We determine at what pressure the lattice parameter a of C (P6_3/mmc) comes to 2.458 Å within a tolerance of 0.001 Å. The calculations are carried out with optB88-vdW in VASP. Only the settings 0, 2, 4 and 8 GPa are admissible in the runs, which means that the search proceeds over these values alone.

We begin at 8 GPa, where the calculation yields 2.451 Å. As the current result is too low and pressure usually shortens the lattice parameters, the search continues on the side this indicates, with 2 GPa. That run gives 2.462 Å.

A linear estimate based on the two latest runs puts the target near 4.2 GPa. Running at 4 GPa, the nearest available setting, we obtain 2.458 Å. This lies within the tolerance around the target of 2.458 Å, so the search ends here after three runs.

The following table gives every run of the procedure in the sequence in which it was performed.

```
pressure (GPa),a (Å)
8,2.451
2,2.462
4,2.458
```